The question is which of 11 crystals of four elements reaches a mean nearest-neighbour distance of 2.4441 Å, within 0.0400 Å. Candidates are calculated one after another using PBE in VASP. Candidates with their known mean atomic mass:

| candidate | structure | mean atomic mass (u) |
|---|---|---|
| Na4Ta3SbO12 | P-1 | 47.4 |
| Pd2PtRuSi4 | Pm | 77.7 |
| Y2ZrHf2Ti3 | Fmm2 | 96.2 |
| Hf3Rh3SiGe2 | P-6 | 113.1 |
| HfTi2CN2 | Immm | 52.4 |
| HfTiBN | R3m | 62.8 |
| Sc2AsPO8 | I-4m2 | 27.0 |
| Cd3PbSe2S2 | Pm | 95.8 |
| LiMnPO4 | Pnma | 22.4 |
| La2YSc3O9 | P-3m1 | 43.0 |
| HgPbTeS | R3m | 141.9 |

For crystals of four elements, earlier calculations found a larger mean nearest-neighbour distance mostly where the mean atomic mass is higher. The next candidate is picked on that basis.

Starting with Na4Ta3SbO12: 2.0796 Å. Since the value is too low, Pd2PtRuSi4 is tried next for its higher mean atomic mass of 77.7 u. It gives 2.4408 Å. That matches the target of 2.4441 Å within the tolerance. Search done after two runs.